Finding a match for a specified band gap among crystals of space group P-43m

To find a crystal among 8 crystals of space group P-43m whose band gap equals 1.3 eV within 0.1 eV, we calculated the band gap candidate by candidate using PW91 in PySCF. All calculations were performed on structures that had previously been relaxed with PBEsol. The mean atomic mass of each candidate is already known and is listed in the following table.

| candidate | mean atomic mass (u) |
|---|---|
| AlB3As4 | 45 |
| SiGe4Sn3 | 84 |
| GaAl3As4 | 56 |
| Al3InP4 | 40 |
| Ti3SiGe4 | 58 |
| Ta3SiGe4 | 108 |
| Al3GaBi4 | 123 |
| Ge3Sn5 | 101 |

For crystals of space group P-43m, a higher mean atomic mass has mostly been found alongside a smaller band gap in earlier results, which informed the order in which candidates were examined. The search started with Al3InP4, whose band gap comes out as 1.8 eV. The value exceeds the target, and we therefore selected Ti3SiGe4, whose mean atomic mass of 58 u is higher. Its calculation gives 0.0 eV. Going by a linear estimate through the last two results, the target lies at a mean atomic mass near 45 u. Among the remaining crystals, AlB3As4 is closest with 45 u, and it gives 0.9 eV. The search does not yield a crystal with the desired properties. On the basis of the results already in hand and the rule that directed the choice of candidates, such a crystal would have a mean atomic mass from 40 u to 45 u, but none of the untried candidates lies in this range. The nearest approach to it came from AlB3As4, with 0.9 eV.